Our task is to find, among 13 crystals that contain scandium, a crystal with a Young's modulus of 439 GPa, within 10 GPa. Each candidate is calculated in turn with r2SCAN, using the unnamed plane-wave code. The table below gives the volume per atom of every candidate, taken from earlier calculations.

| candidate | volume per atom (Å³) |
|---|---|
| ScAlBi2O6 (P-6m2) | 13.74 |
| YScInN3 (P3m1) | 12.86 |
| ScInTe2 (R-3m) | 30.84 |
| Sc3AlN4 (P4/mmm) | 10.72 |
| ScIn3N4 (P3m1) | 15.27 |
| Ca2ScBiO6 (R-3) | 13.17 |
| Sc3NbN4 (Pm-3m) | 11.03 |
| Sc3AlN4 (Pmmm) | 10.67 |
| Sc3In2N5 (I4/mmm) | 11.91 |
| ScGaN2 (P4/mmm) | 10.52 |
| La2ScAlO6 (R-3) | 12.06 |
| La2YScO6 (P2_1/c) | 14.29 |
| ScAl2GaN4 (P4/mmm) | 9.44 |

Within crystals that contain scandium, earlier results show that a lower Young's modulus is mostly found together with a larger volume per atom, and we let this guide the choice.

We start with ScIn3N4, whose Young's modulus comes out as 144 GPa. Since the value is too low, the search turns to a smaller volume per atom, choosing ScAl2GaN4 (9.44 Å³). It gives 434 GPa. That falls within the tolerance, so the search ends here with this crystal after two runs.